This search covers 16 films that contain oxygen. The target electron affinity is 2.73 eV, with a tolerance of 0.10 eV. One candidate at a time is calculated with PBE, using GPAW.

The table below gives the band gap for each candidate. These values come from earlier calculations.

```
candidate        crystal structure                     film  band gap (eV)
ZrGeO4(100)                  I-4m2                    3.9 Å          3.129
Mg4CdO5(010)                  Immm                    6.6 Å          2.135
Zn2CdO3(110)                     –  10 Å, Cd at the surface          0.362
SiCO4(110)                  C222_1                    4.5 Å          6.388
CdSnO3(100)                   C2/m                   11.6 Å          0.827
MgZnO2(11-20)                  R3m                    8.2 Å          1.906
BaMgC2O6(11-20)               R-3m                    7.6 Å          3.798
SrBiBrO2(100)                 Cmcm                    8.8 Å          1.342
Na2SO4(001)                   Fddd                    9.4 Å          4.676
HfO2(100)                 P4_2/nmc                   12.6 Å          3.543
Sr2ZrHfO6(001)              P2_1/c                   11.7 Å          3.666
Sr2ZnWO6(010)               P2_1/c                    5.7 Å          3.026
Mg2ZnO3(100)                  C2/m                    6.4 Å          2.302
Bi2SeO2(101)                I4/mmm                   11.2 Å          1.315
InCuO2(11-20)             P6_3/mmc                    6.7 Å          0.293
SrO(001)                 rock salt                    7.8 Å          2.337
```

Within films that contain oxygen, crystals with a larger band gap mostly show a smaller electron affinity. This comes from earlier results. It guides which candidate we try. The search begins with Mg4CdO5(010), which gives 2.87 eV. The value is too high. We therefore choose a crystal with a larger band gap. That crystal is Mg2ZnO3(100), with 2.302 eV. It gives 2.86 eV. This is above the target. A larger band gap should help. SrO(001) has a band gap of 2.337 eV, and its result is 1.26 eV. The closest result of the search was 2.86 eV, found for Mg2ZnO3(100). By the guiding rule and the values obtained, the wanted band gap lies between 2.302 eV and 2.337 eV. None of the untried candidates reaches that range. The search ends at this point.